Of 11 crystals that contain gallium, which reaches a shear modulus of 38.9 GPa (tolerance 3.0 GPa)? Each candidate is calculated in turn with PET-MAD-S 1.6 in UPET 0.3.1. Formation energy of each candidate, from earlier calculations:

| candidate | formation energy (eV/atom) |
|---|---|
| Ga2In2Sb2AsP (Cm) | −0.24 |
| Ga3In3B2N8 (Cm) | −0.28 |
| Li5GaTeN2 (P4/mmm) | −0.58 |
| GaAuTeSe (P3m1) | −0.23 |
| Al4GaAs5 (I-4) | −0.58 |
| Sc3Ga2InN6 (C2) | −1.12 |
| Al3Ga2InSb6 (P31m) | −0.23 |
| Al2GaP2N (P3m1) | −0.58 |
| Al2Ga2PN3 (Pm) | −0.82 |
| Zr10AlGaPb6 (P-31m) | −0.50 |
| Ga4SbAs2P (R3m) | −0.37 |

Guide for the search: in crystals that contain gallium, earlier results pair a higher formation energy mostly with a lower shear modulus.

1. Starting with GaAuTeSe, the shear modulus comes out as 7.4 GPa.
2. A lower formation energy should raise the result. Candidate Zr10AlGaPb6 (−0.50 eV/atom) gives 58.9 GPa.
3. A straight line through the last two results puts the target at a formation energy of about −0.40 eV/atom. Nearest among those left: Ga4SbAs2P (−0.37 eV/atom), giving 39.6 GPa.

The target was 38.9 GPa, and this crystal meets it. Search stopped after three runs.